### Te (P3_121): lattice parameter c as controlled by share of Te replaced by Se

Target: a lattice parameter c of 5.4925 Å ± 0.0500 Å for Te (P3_121). The setting varied is share of Te replaced by Se, and each run is an r2SCAN+D3(BJ) calculation in the unnamed plane-wave code. The available settings are limited to 0, 33.3, 50, 91.7 and 100 %.

The search begins at 0 %, which yields 5.9240 Å. The first run used a setting at one end of the available range, and its value was too high. Only settings on one side therefore remain, and the next is 50 %, which gives 5.4823 Å. This meets the target within the tolerance, and the search finished after two runs. For exactly 5.4925 Å, interpolation between runs gives a setting of about 48.85 %.